Using PET-OMat-S in UPET 0.3.1, we look for the strain along [001] under uniaxial stress that brings the mean nearest-neighbour distance of BaSrTi2O6 (P4/mmm) to 2.137 Å, within 0.001 Å. The answer has to come from a fixed set of settings, because runs are possible only at -3, -1.5, 0, +1.5 and +3 %.

The first run, at 0 %, gives 2.146 Å.

The last value is too high, and stretching a crystal usually moves its atoms apart. So we step to -1.5 %, where the calculation returns 2.138 Å. We are now within the tolerance, so no further run is needed. The search takes two runs in total.